# TaNbAl2O8 (Cm): biaxial strain in the (100) plane needed for a chosen band gap

This search looks for the biaxial strain in the (100) plane that brings the band gap of TaNbAl2O8 (Cm) to 3.621 eV, within 0.010 eV, using PBEsol in SIESTA. Before these runs, all structures were relaxed using r2SCAN. Runs are possible only at -3, -2, -1 and 0 %.

First run at −3 % gives 3.796 eV. Since the first run was at the end of the range and already came out too high, the search can move in one direction only. −2 % gives 3.728 eV. A linear estimate from the last two runs points to about −0.4 %. The closest available setting, 0 %, gives 3.591 eV. Target bracketed by −2 % and 0 %. Next run at −1 %, between them: 3.660 eV. Search ends without a match. 3.621 eV lies between the results of the neighbours −1 % and 0 %, yet both miss the tolerance. 0 % comes closest at 3.591 eV, and linear interpolation puts the target near −0.4 %.